Using GPAW with PBEsol, we search for the thickness of a film with (11-20) faces at which CaAlSi (P-6m2) has a density of states near the Fermi level of 0.565 states/eV per atom, to within 0.006 states/eV per atom. Runs can be done at 4.2, 6.3, 8.4 and 10.5 Å, but not at any setting in between or beyond.

The first run, at 4.2 Å, gives 1.159 states/eV per atom.

The value from the first run, taken at one end of the settings, is too high. Settings on one side are all that is left to try. Next comes 8.4 Å, giving 0.548 states/eV per atom.

Since the results at 4.2 Å and 8.4 Å bracket the target, we try 6.3 Å, which lies between them, and get 0.563 states/eV per atom.

That is close enough to the target of 0.565 states/eV per atom, so the search ends after three runs.